Adjustment of the change in volume per atom of ZrN (rock salt) through the pressure

For ZrN (rock salt), the pressure is sought at which a change in volume per atom of −2.78 % is obtained, with a tolerance of 0.10 %. All runs were carried out with optB88-vdW in VASP. The settings accessible to the calculations are restricted to 2.5, 5, 7.5 and 10 GPa.

The initial run is performed at 10 GPa and gives −3.60 %. Since the value at the extreme setting used first was too low, the search was continued on the only remaining side, with 5 GPa. A value of −1.89 % was obtained. The straight line through the two latest values crosses the target at roughly 7.6 GPa. Accordingly, 7.5 GPa is chosen as the nearest available setting, and −2.76 % is obtained. The target value, −2.78 %, is thus reached within the tolerance, and the search was stopped.

The calculations discussed in this section are collected below, listed in the order in which they were made.

```
pressure (GPa)  change in volume (%)
10                             −3.60
5                              −1.89
7.5                            −2.76
```